Which thickness of a film with (11-20) faces brings AlSb (wurtzite) to the desired mean nearest-neighbour distance

At which thickness of a film with (11-20) faces does the mean nearest-neighbour distance of AlSb (wurtzite) reach 2.650 Å, within 0.001 Å? To answer this I ran calculations with PET-MAD-S 1.6 in UPET. Runs are possible only at the following settings: 6.5, 8.7, 10.9 and 13.1 Å.

At 13.1 Å, the first calculation gave 2.652 Å. With the extreme setting of the first run giving too high a result, every remaining candidate lay on a single side of it. Of these, 8.7 Å was tried next, and the calculation returned 2.642 Å. As the runs at 8.7 Å and 13.1 Å lie on either side of the target, the next run was at 10.9 Å, between them, giving 2.649 Å. As this is within the tolerance, no further runs were needed. The search took three runs in total.